You want to know which of 14 films that contain platinum comes to a density of states near the Fermi level of 1.04 states/eV per atom, give or take 0.05 states/eV per atom. I work through them one at a time with PBE in CP2K.

Here is the mean nearest-neighbour distance for each candidate, as known from earlier calculations.

| candidate | crystal structure | film | mean nearest-neighbour distance (Å) |
|---|---|---|---|
| NiPtSi(110) | I-4m2 | 3.9 Å | 2.378 |
| Pt2Mo(001) | Immm | 16.7 Å | 2.738 |
| VPt2(001) | Immm | 16.8 Å | 2.705 |
| NiPtRu2(110) | P4mm | 3.8 Å | 2.482 |
| CoPtSi2(001) | P2_1 | 14.1 Å | 2.362 |
| LaPtGe(110) | I4_1md | 4.6 Å | 2.609 |
| PdPtGe2(010) | Pmn2_1 | 17.4 Å | 2.525 |
| Pd2Pt3(100) | – | 8 Å, Pd at the surface | 2.713 |
| PtGe(001) | Pnma | 9.3 Å | 2.519 |
| Zr4CuAuPt2(110) | – | 9 Å, Au at the surface | 2.816 |
| Pt2Si(100) | I4/mmm | 7.9 Å | 2.461 |
| Pt2SiGe(010) | P2_1/m | 7.3 Å | 2.425 |
| PtIrSi2(010) | P2_1/m | 3.6 Å | 2.376 |
| PdPtSi(100) | I-4m2 | 8.1 Å | 2.443 |

For films that contain platinum, earlier results show the mean nearest-neighbour distance and the density of states near the Fermi level mostly rising together. I use this to pick the next candidate.

PtGe(001) goes first, at 0.46 states/eV per atom. Since the result lies below the target, I pick Pd2Pt3(100), whose mean nearest-neighbour distance is larger at 2.713 Å. It gives 1.71 states/eV per atom. From the last two results, a straight line gives about 2.609 Å for the mean nearest-neighbour distance. I take LaPtGe(110) (2.609 Å), the nearest candidate left, and get 0.58 states/eV per atom. A linear estimate places the target at a mean nearest-neighbour distance near 2.651 Å. Among the remaining crystals, VPt2(001) with 2.705 Å is closest. It gives 1.05 states/eV per atom. This meets the target 1.04 states/eV per atom within the tolerance, and the search ends with this crystal.